# Reaching a chosen density in MgZn3O4 (Pm) by adjusting pressure

The question here concerns MgZn3O4 (Pm): what pressure brings its density to 4.99 g/cm³, give or take 0.01 g/cm³? Calculations with MACE-MPA-0, carried out in MACE 0.3.16, provide the answer. The calculations, however, can only be carried out at 0, 2, 4, 6 and 8 GPa, and at no other settings.

The first run, at 2 GPa, gives 4.86 g/cm³. The result up to this point is too low. It is known that pressure raises the density, so the setting has to be shifted accordingly, and with 4 GPa the calculation gives 4.93 g/cm³. A straight line through the last two runs reaches the target at about 5.7 GPa. The nearest available setting is 6 GPa, and there the result is 4.99 g/cm³. With this result inside the tolerance, the search stops, having taken three runs in total.